At which share of Se replaced by Te does the density of LiGaSe2 (P-4m2) reach 4.60 g/cm³, within 0.02 g/cm³? Calculations with PBEsol in SIESTA answer this. Only 0, 25, 75 and 100 % are possible as settings for the runs.

The first run, at 0 %, gives 4.21 g/cm³.

An end setting was tried first, and the value it gave lies below the target. The remaining candidates are therefore all on one side. 75 % is next and yields 4.60 g/cm³.

That lies within the tolerance around the target of 4.60 g/cm³. The search stops here.